Determining the pressure that yields a target lattice parameter c in AlGa3P4 (Amm2)

The aim is to determine the pressure at which the lattice parameter c of AlGa3P4 (Amm2) reaches 10.8250 Å to within 0.0100 Å. The question is addressed through calculations with PBEsol in VASP 6.6.1. Runs were possible at 0, 1.5, 3, 4.5 and 6 GPa only, and the discussion below is confined to these settings.

The search begins at 6 GPa, where the result is 10.6640 Å.

At 4.5 GPa, the calculation gives 10.7141 Å. This setting was selected because the preceding value was too low and because pressure usually shortens the lattice parameters.

The straight line defined by the last two results crosses the target at roughly 1.2 GPa. The run at 1.5 GPa, the nearest setting, gives 10.8245 Å.

This is sufficiently close to the target value of 10.8250 Å, and the search ends here.